We look among 12 crystals of four elements for one with a formation energy of −0.550 eV/atom, to within 0.060 eV/atom. Each candidate is calculated separately with PBE in VASP 6.6.1. For each candidate the mean atomic mass is known in advance. The values are as follows.

| candidate | structure | mean atomic mass (u) |
|---|---|---|
| ZnRuBiP | R3m | 102 |
| Nb7Mn6B6C2 | P6/m | 51 |
| Zn4Cd3HgSe8 | R3m | 89 |
| YFeBiO | P4/nmm | 92 |
| Be2InN2Cl | P-6m2 | 33 |
| Al4As2PN | R3m | 38 |
| AlGaBiSb | P3m1 | 107 |
| Al4CoNi2Rh | Pmmm | 48 |
| YScAl2O6 | P3m1 | 28 |
| Mg2CrIr5C2 | P4/mbm | 109 |
| LaYRu4As4 | C2/m | 93 |
| ZrCrMoN3 | P3m1 | 47 |

In earlier results for crystals of four elements, candidates with a higher mean atomic mass mostly showed a higher formation energy. That trend guides the selection here. The calculation for AlGaBiSb, our first candidate, returns −0.036 eV/atom. Since the value is too high, the next choice is Zn4Cd3HgSe8, whose mean atomic mass of 89 u is lower. It yields −0.585 eV/atom. This crystal meets the target of −0.550 eV/atom within the tolerance, so it is the one we were looking for, found after two runs.